The search seeks, among 9 sheets that contain nitrogen, one with a band gap of 1.0 eV to within 0.1 eV, calculating each candidate in turn with PBEsol in Quantum ESPRESSO 7.5.

For each candidate, the mean nearest-neighbour distance from earlier calculations is as follows.

| candidate | mean nearest-neighbour distance (Å) |
|---|---|
| B3PN2 | 1.54 |
| WNCl | 2.18 |
| Al2BN3 | 1.58 |
| WBrN | 2.23 |
| WIN | 2.31 |
| B3P2N | 1.59 |
| Sc4NCl4O | 2.35 |
| AlN | 1.80 |
| Al3BN4 | 1.62 |

Among sheets that contain nitrogen, a larger mean nearest-neighbour distance has mostly gone with a smaller band gap in earlier results. The choice of candidates follows this rule.

1. The first calculation, of Al2BN3, yields 3.3 eV.
2. To lower the result, WNCl, with a larger mean nearest-neighbour distance of 2.18 Å, is calculated next: 0.0 eV.
3. To raise the result, AlN, with a smaller mean nearest-neighbour distance of 1.80 Å, is calculated next: 3.0 eV.

The results so far and the search rule place the sought crystal at a mean nearest-neighbour distance between 1.80 Å and 2.18 Å, but none of the remaining candidates falls in this range. The closest result, 0.0 eV, was obtained for WNCl.